**Selection by Young's modulus within crystals that contain titanium**

A search was undertaken among 11 crystals that contain titanium for a Young's modulus of 214.8 GPa, within 6.0 GPa. Candidates are treated individually, with MACE-MPA-0 in MACE. The table below records the volume per atom of the candidates, taken from earlier calculations.

| candidate | structure | volume per atom (Å³) |
|---|---|---|
| SrTiNi2Sb2 | R3m | 21.7 |
| Ti2TaRuO8 | Immm | 11.2 |
| Hf2TiNbS8 | Cmm2 | 21.4 |
| Ti4Ni3IrSi4 | Pm | 13.6 |
| TiMnAsP | P3m1 | 15.5 |
| TiZnCu2S4 | Pmn2_1 | 19.6 |
| TiCu2AgMo | I4mm | 14.9 |
| BaSr2Ti2SnO9 | P3m1 | 13.0 |
| HfTiN | Pmn2_1 | 13.9 |
| Ba2TiRuO6 | C2/m | 13.8 |
| Ti7IrSi8 | Pm | 14.5 |

The choice among the candidates draws on earlier results for crystals that contain titanium, in which those with a larger volume per atom mostly have a lower Young's modulus.

The search started from Ba2TiRuO6, for which the calculated Young's modulus is 164.6 GPa. As the value is too low, the search moved to a smaller volume per atom, taking Ti2TaRuO8 (11.2 Å³). The outcome was 226.3 GPa. Since the value exceeds the target, the next candidate was chosen with a larger volume per atom. This is BaSr2Ti2SnO9, at 13.0 Å³, and the result was 238.2 GPa. The outcome for BaSr2Ti2SnO9 departs from the rule of thumb, as it moved away from the target. This shows that volume per atom alone does not decide the matter. The search goes on. Because the result is too high, a candidate with a larger volume per atom followed, namely Ti4Ni3IrSi4 with 13.6 Å³. The calculated value is 218.7 GPa. This identifies the crystal sought, and no further candidates need to be examined.